## TiPd (Pmma): finding the strain along [010] under uniaxial stress that gives a wanted maximum zone-centre phonon frequency without LO shift

This entry tracks a search for the strain along [010] under uniaxial stress that brings the maximum zone-centre phonon frequency without LO shift of TiPd (Pmma) to 228.82 cm⁻¹, within 0.70 cm⁻¹, using PBE calculations in VASP 6.6.1. Calculations are available only at the following settings: 0, +1.5, +3 and +4.5 %.

Starting from 0 %, the first result is 233.53 cm⁻¹. The first run sat at one end of the available settings and its value came out too high. That leaves only the settings on one side, so the next run uses +3 %, which gives 223.53 cm⁻¹. From the last two runs, a linear estimate places the target at about +1.4 %. At +1.5 %, the closest available setting, the result is 228.62 cm⁻¹. The run at +1.5 % gives 228.62 cm⁻¹, which lies within tolerance of the target, so the search stops after three runs.